**On locating a prescribed band gap among crystals that contain scandium**

It is asked which of 10 crystals that contain scandium has a band gap of 3.086 eV, within 0.100 eV. The band gap is calculated with PBE in GPAW for one candidate at a time. The table below lists the volume per atom of the candidates, as obtained in earlier calculations.

| candidate | structure | volume per atom (Å³) |
|---|---|---|
| Li2ScInI6 | Fm-3m | 46.4 |
| ScAlO3 | P3m1 | 11.8 |
| ScAuTe2 | R3m | 34.2 |
| ScTaSi2O8 | I-4m2 | 10.7 |
| ScFe2RuO6 | R3 | 10.8 |
| ScInGeTe4 | Cccm | 30.4 |
| Sc3ZrHf2FeTe2 | Amm2 | 21.2 |
| ScZn2Se3F | P-6m2 | 17.9 |
| ScS | rock salt | 17.7 |
| ScInGe2O7 | C2 | 13.2 |

Among crystals that contain scandium, earlier results indicate that the band gap is mostly smaller where the volume per atom is larger. The candidates are selected with this in mind.

For the first candidate, ScAuTe2, the calculation gives 0.000 eV. To raise the result, a crystal with a smaller volume per atom is required, and ScTaSi2O8, with 10.7 Å³, is selected. It gives 3.572 eV. A linear estimate from the last two results puts the target at a volume per atom of about 13.9 Å³. The closest remaining candidate is ScInGe2O7 (13.2 Å³), for which 2.744 eV is obtained. A straight line through the last two results places the target at a volume per atom of about 12.2 Å³. Of the candidates left, ScAlO3 comes nearest, with 11.8 Å³, and it gives 3.243 eV. The search closes without a crystal being identified. From the values computed so far and from the guiding rule, a volume per atom between 11.8 Å³ and 13.2 Å³ is indicated for the sought crystal. No candidate that remains untried lies within this range. The nearest value, 3.243 eV, was found for ScAlO3.